### Data for crystals with the wurtzite structure: locating a given volume per atom

Which of 9 crystals with the wurtzite structure has a volume per atom of 25.0 Å³, within 0.4 Å³? To answer this, the volume per atom is calculated for one candidate at a time with revPBE+D4 in VASP.

Each candidate is listed below together with its mean atomic mass, which is already known.

```
candidate	mean atomic mass (u)
CdS	72.23
AlN	20.49
ZnS	48.72
ZnO	40.69
BP	20.89
BN	12.41
GaP	50.35
SiC	20.05
GaN	41.87
```

In earlier results for crystals with the wurtzite structure, a larger volume per atom was mostly found where the mean atomic mass was higher. This relation, limited to crystals with the wurtzite structure, is used to select candidates.

The first candidate is GaP, with a volume per atom of 19.8 Å³. This is too low, so the next candidate has a higher mean atomic mass: CdS, with 72.23 u. It gives 25.1 Å³. The search therefore ends here, after two runs, with this crystal as the answer.